I am searching 13 crystals that contain selenium for a minimum direct gap of 3.411 eV, within 0.060 eV, calculating one candidate at a time with LDA in GPAW 26.7.0 with local orbitals. The crystal structures had been relaxed with r2SCAN+D3(BJ) before these calculations. The table below gives the mean atomic mass of each candidate, which I already had.

| candidate | structure | mean atomic mass (u) |
|---|---|---|
| HgSe | P3_221 | 139.8 |
| WMoSe4 | Cm | 99.3 |
| Hf2Sn2SeS7 | P3m1 | 74.8 |
| ZrHf4Se10 | P-3m1 | 106.3 |
| CdPSe3 | R-3 | 76.1 |
| WMoSe3S | Pm | 91.5 |
| InSe | R3m | 96.9 |
| W2SeS3 | P3m1 | 90.5 |
| Hf2Se3S | Pm | 104.3 |
| ZrHfSe3S | Cm | 89.8 |
| H2Se | P4_2nm | 27.0 |
| Sn2SeS3 | Cm | 68.8 |
| AlSe | P-6m2 | 53.0 |

For crystals that contain selenium, earlier results suggest that when the mean atomic mass is higher, the minimum direct gap is mostly smaller. That guides my next pick.

First run: Hf2Se3S, with a minimum direct gap of 0.551 eV. The result is below the target, so I picked H2Se, with a lower mean atomic mass of 27.0 u. Result: 3.390 eV. Close enough to 3.411 eV. This is the one.